We look for the strain along [110] under uniaxial stress that gives ScGaN2 (P4/mmm) a volume per atom of 10.818 Å³, to within 0.006 Å³. Each run is a PBE calculation in ABINIT 10.8.3. Each run must use one of the listed settings. These are -0.8, 0, +0.8 and +1.6 %.

First try: 0 %. This gives 10.784 Å³. Here the result is too low. It is known that stretching a crystal usually gives it more volume. Following this, we try +0.8 %. It yields 10.822 Å³. The result matches 10.818 Å³ within the tolerance. We stop here. For exactly 10.818 Å³, interpolation between runs gives about +0.716 %.